### Films with (110) faces screened for a given maximum atomic spin moment

This search went through 10 films with (110) faces to find one with a maximum atomic spin moment of 2.88 μB, within 0.10 μB, with the maximum atomic spin moment obtained for each candidate in turn from PBEsol calculations in GPAW. Before these calculations, the structures were relaxed with PBE. The table below gives the density of states near the Fermi level for each candidate, taken from calculations made earlier.

<table>
<tr><th>candidate</th><th>crystal structure</th><th>film</th><th>DOS within 0.2 eV of the Fermi level (states/eV per atom)</th></tr>
<tr><td>MnO(110)</td><td>–</td><td>9 Å, Mn at the surface</td><td>0.582</td></tr>
<tr><td>Mn2CdO3(110)</td><td>–</td><td>9 Å, Cd at the surface</td><td>0.559</td></tr>
<tr><td>Hf2Fe3Co5(110)</td><td>–</td><td>10 Å, Hf at the surface</td><td>0.643</td></tr>
<tr><td>Mn2RuSi(110)</td><td>F-43m</td><td>4.1 Å</td><td>0.794</td></tr>
<tr><td>AlCoCu(110)</td><td>half-Heusler</td><td>9.8 Å</td><td>1.025</td></tr>
<tr><td>Mn2NiAu(110)</td><td>P4/mmm</td><td>8.3 Å</td><td>0.532</td></tr>
<tr><td>NiPt(110)</td><td>–</td><td>12 Å, Pt at the surface</td><td>1.564</td></tr>
<tr><td>FeCo(110)</td><td>CsCl type</td><td>6.0 Å</td><td>0.829</td></tr>
<tr><td>FeCoB(110)</td><td>Fmmm</td><td>5.4 Å</td><td>0.901</td></tr>
<tr><td>MnFe2Co(110)</td><td>P4mm</td><td>4.0 Å</td><td>1.079</td></tr>
</table>

Earlier results for films with (110) faces showed that those with a higher density of states near the Fermi level mostly had a smaller maximum atomic spin moment, and this guided the choice of candidates.

The first candidate was Mn2RuSi(110), whose maximum atomic spin moment came out at 3.76 μB.

The result was above the target, and we moved to a higher density of states near the Fermi level with AlCoCu(110) (1.025 states/eV per atom), which gave 1.18 μB.

A linear estimate from the last two results placed the target near a density of states near the Fermi level of 0.873 states/eV per atom. The closest remaining candidate was FeCoB(110) (0.901 states/eV per atom), which gave 2.67 μB.

A straight line through the last two results put the target at a density of states near the Fermi level of about 0.884 states/eV per atom. Of the candidates left, FeCo(110) came nearest, at 0.829 states/eV per atom, and it gave 2.81 μB.

This was the crystal we had been looking for, and the search ended there.